The aim is the biaxial strain in the (110) plane that brings the in-plane stress of BaSnO3 (cubic perovskite) to −7.8 GPa within 0.7 GPa. The calculations use PET-OMAD-S in UPET 0.3.1. Calculations are available only at -2.4, -1.2, +1.2 and +2.4 %.

We begin at +2.4 %, which gives 6.5 GPa.

It is known that more stretching needs more tensile stress. As the result was too high, the search moved to +1.2 % and obtained 3.4 GPa.

A straight line through the two most recent points meets the target near −3.1 %. The run at −2.4 %, the nearest possible setting, yields −8.2 GPa.

The result meets the target of −7.8 GPa within the tolerance, ending the search after three runs.

All runs are collected in the table below, in the order of execution.

| strain (%) | in-plane stress (GPa) |
|---|---|
| 2.4 | 6.5 |
| 1.2 | 3.4 |
| −2.4 | −8.2 |